Calculations with PBE, performed in Quantum ESPRESSO, are used to determine the biaxial strain in the (0001) plane at which AlN (wurtzite) attains a minimum direct gap of 4.290 eV, within 0.030 eV. The setting can take only the values -1.5, -0.75, 0, +0.75 and +1.5 %, and no others are available for calculation.

The initial run is made at 0 % and gives 4.006 eV. With the value too low and the trend unknown, the next run is placed at +1.5 %, giving 3.711 eV. A linear estimate from the last two runs places the target near -1.44 %. The closest available setting is -1.5 %, which gives 4.300 eV. This result lies within the tolerance, and the search ended.